### Identification of a crystal with a given Debye temperature among crystals with the cubic perovskite structure

Among 11 crystals with the cubic perovskite structure, we seek a crystal whose Debye temperature equals 466 K to within 20 K. Candidates are calculated one after the other with PET-OMAD-S, using UPET.

For all candidates the mean atomic mass is available in advance. It is listed below.

```
candidate  mean atomic mass (u)
RbMgF3                    33.35
RbSnI3                   116.98
GeSnO3                    47.87
CsPbI3                   144.16
CaSnO3                    41.36
SrTaO3                    63.31
CsPbBr3                  115.96
BaSnO3                    60.81
SrSnO3                    50.87
KZnF3                     32.29
SrWO3                     63.89
```

For crystals with the cubic perovskite structure, previous calculations indicate that the Debye temperature is mostly lower where the mean atomic mass is higher. The candidates are selected on this basis.

SrWO3 is calculated first and gives 385 K. The value lies below the target. Choosing a lower mean atomic mass, the next candidate is GeSnO3 at 47.87 u, giving 474 K. Since this crystal matches the target of 466 K, the search concludes with it.